Finding the pressure at which TaNb3S8 (Imm2) reaches a target density

The task is to bring the density of TaNb3S8 (Imm2) to 5.49 g/cm³, within 0.02 g/cm³, by changing the pressure. Each run is an r2SCAN+D3(BJ) calculation in VASP 6.6.1. We can only run the calculation at 0, 1.5, 3 and 4.5 GPa. No other settings are available.

At 0 GPa, the first run gives 5.18 g/cm³. From physics we know that pressure raises the density. The current value is too low, so we move to 3 GPa. The result is 5.49 g/cm³. This meets the target. The search is over after two runs.